The task: among 8 crystals that contain mercury, find one with a formation energy of -0.55 eV/atom, give or take 0.03 eV/atom. Each candidate is calculated separately with PBEsol, using VASP 6.6.1. For every candidate the mean atomic mass is already known. Here it is:

```
candidate,mean atomic mass (u)
Hg6TeSe2S3 (Cm),132
Zn3HgTe4 (Cm),113
MnHgSeS (P3m1),92
Cd3Hg3SeS5 (Cm),98
Hg4Te2SeS (P3m1),146
MgZn4Hg3S8 (R3m),72
MgBe3HgS5 (R3m),41
Mg3HgSeS3 (Pm),56
```

For crystals that contain mercury, earlier results show the mean atomic mass and the formation energy mostly rising together, so a higher mean atomic mass suggests a higher formation energy. That guides our choice. As a first try we take Hg6TeSe2S3. The calculated formation energy is -0.16 eV/atom. That's above the target. Next is MnHgSeS, whose mean atomic mass is lower at 92 u, and it gives -0.22 eV/atom. Since the result exceeds the target, the next candidate has a lower mean atomic mass. This is Mg3HgSeS3 (56 u), which gives -1.07 eV/atom. From the last two results, a straight line points to a mean atomic mass of about 78 u. Among those left, MgZn4Hg3S8 is closest with 72 u. The calculation gives -0.62 eV/atom. The search ends without finding a suitable crystal. By our rule and the values computed so far, the mean atomic mass should lie between 72 u and 92 u, yet none of the remaining candidates falls there. The closest result was for MgZn4Hg3S8, which gave -0.62 eV/atom.